To find which of 13 point defects in crystals that contain zinc reaches a maximum gap near the Fermi level of 1.21 eV, to within 0.05 eV, the candidates go through PBEsol calculations in VASP 6.6.1 one at a time. From earlier calculations, the distance to the site's neighbours of each candidate is already known:

| candidate | crystal structure | defect | mean distance to neighbours (Å) |
|---|---|---|---|
| Cu2ZnSnSe4 | I-42m | Al-doped, cell of 32 atoms | 2.4331 |
| ZnCd3Te3Se | R3m | Sb-doped, cell of 32 atoms | 2.6444 |
| MgZnCd2Te4 | I-4 | 12.5% Bi | 2.7991 |
| ZnCdSe2 | P-4m2 | Al-doped, cell of 32 atoms | 2.4388 |
| ZnSiAs2 | I-42d | Ge-doped, cell of 32 atoms | 2.4350 |
| SrZnPF | P4/nmm | Ge-doped, cell of 32 atoms | 2.5323 |
| MgZn3O4 | Pm | 8.33% Al | 1.8023 |
| Mg7ZnO8 | P2/m | F-doped, cell of 32 atoms | 2.2230 |
| ZnS | wurtzite | 12.5% Sb | 2.6852 |
| Zn2SeS | P-4m2 | In-doped, cell of 32 atoms | 2.5911 |
| ZnCd3Se2S2 | Pm | 16.7% In, +1.2% biaxial strain in the (001) plane | 2.6337 |
| ZnGaPS | R3m | N-doped, cell of 28 atoms | 1.9586 |
| MgZn2O3 | P3m1 | Ga-doped, cell of 36 atoms | 1.8923 |

Within point defects in crystals that contain zinc, earlier results link a larger distance to the site's neighbours to a smaller maximum gap near the Fermi level in most cases. That link steers the choice.

1. The first candidate is Ga-doped MgZn2O3, with a maximum gap near the Fermi level of 0.95 eV.
2. Since the result is too low, the search turns to MgZn3O4 with 8.33% Al, whose distance to the site's neighbours is smaller at 1.8023 Å. Its result is 1.22 eV.

That is close enough to the target to end the search, after two runs, with this crystal.